Identifying, among crystals of two elements, a crystal with the required minimum direct gap

The question is which of 9 crystals of two elements has a minimum direct gap of 3.75 eV, to within 0.20 eV. The minimum direct gap is calculated for one candidate at a time with Elk at the WC level. Before these calculations, the structures were relaxed using PBE.

The mean atomic mass is already known for every candidate and is listed in the following table.

<table>
<tr><th>candidate</th><th>mean atomic mass (u)</th></tr>
<tr><td>HfGe (zinc blende)</td><td>125.6</td></tr>
<tr><td>WN2 (Fd-3m)</td><td>70.6</td></tr>
<tr><td>GeO2 (P4_2/mnm)</td><td>34.9</td></tr>
<tr><td>HfO2 (P4_2/nmc)</td><td>70.2</td></tr>
<tr><td>AlN (rock salt)</td><td>20.5</td></tr>
<tr><td>AlAs (zinc blende)</td><td>51.0</td></tr>
<tr><td>KI (NiAs type)</td><td>83.0</td></tr>
<tr><td>BN (wurtzite)</td><td>12.4</td></tr>
<tr><td>LiCl (wurtzite)</td><td>21.2</td></tr>
</table>

Among crystals of two elements, a higher mean atomic mass has generally gone together with a smaller minimum direct gap in earlier results. The search makes use of this. First in line is HfO2, with a calculated minimum direct gap of 4.64 eV. As the result exceeds the target, the next candidate should have a higher mean atomic mass. KI, with 83.0 u, yields 3.70 eV. The target of 3.75 eV is matched to within the tolerance, and the search among the crystals stops here.